Which of the crystals that contain hafnium has the formation energy we are after

Which of the 13 crystals that contain hafnium has a formation energy of -1.6302 eV/atom, give or take 0.1000 eV/atom? I checked one candidate at a time with LDA calculations in the unnamed code. For guidance I had the mean atomic mass of all candidates already, as in this table.

| candidate | structure | mean atomic mass (u) |
|---|---|---|
| Hf2Ag | I4/mmm | 155.0 |
| Hf2CS2 | I4/mmm | 86.6 |
| HfTiO4 | P-4m2 | 48.4 |
| Zr3HfSe8 | P-4m2 | 90.3 |
| ZrHfO4 | I4_1/a | 55.6 |
| HfTa2C3 | Immm | 96.1 |
| Hf3MoN4 | Pmn2_1 | 85.9 |
| BaSrHf2O6 | Fm-3m | 67.8 |
| Sr2ZrHfO6 | P4/mmm | 54.1 |
| BaHfTi2O7 | Imma | 47.6 |
| ZrHfO4 | P-4m2 | 55.6 |
| Hf3W3Mo2N8 | Pm | 86.9 |
| Sr2ZrHfO6 | I4/m | 54.1 |

The guide here was a trend from earlier results for crystals that contain hafnium, in which a higher mean atomic mass mostly comes with a higher formation energy.

Starting with Hf3W3Mo2N8, I got a formation energy of -1.1902 eV/atom. With the result too high, Hf3MoN4 came next because of its lower mean atomic mass (85.9 u). It gave -1.5743 eV/atom. That puts it within the tolerance, so I stopped the search with this crystal.